Task: find the biaxial strain in the (001) plane at which GeO2 (C222_1) has an in-plane stress of -1.35 GPa ± 0.10 GPa, using PBEsol in VASP. Only -2, -1, +1 and +2 % are available as settings for the runs.

A first calculation at -1 % yields -0.63 GPa.

So far the result is too high, and more stretching needs more tensile stress. The search therefore moves to -2 % and obtains -1.31 GPa. The result is close enough to -1.35 GPa, and the search ends here.